# Picking one of the crystals of space group P2_1 that contain germanium by its volume per atom

The task is to find a crystal with a volume per atom of 14.13 Å³ among 9 crystals of space group P2_1 that contain germanium. A result within 0.10 Å³ counts. We run LDA in SIESTA 5.4.2, one candidate at a time. Below is the known mean atomic mass of each candidate.

```
candidate  mean atomic mass (u)
CoNiGe2                    65.7
CoPdGe2                    77.7
NiPdSiGe                   66.5
PdIrGe2                   111.0
Mg2SiGeN4                  25.7
CoPtGe2                    99.8
WMoGe2                    106.3
PdWGe2                    108.9
IrMoGe2                   108.4
```

In earlier results for crystals of space group P2_1 that contain germanium, mean atomic mass and volume per atom mostly rise together. So we pick candidates by their mean atomic mass.

Candidate one is IrMoGe2, with a result of 14.73 Å³. Too high, so the next pick has a lower mean atomic mass. That is CoPtGe2, at 99.8 u, and it comes out at 14.11 Å³. Target met. The result for CoPtGe2 is 14.11 Å³. The search took two runs in all.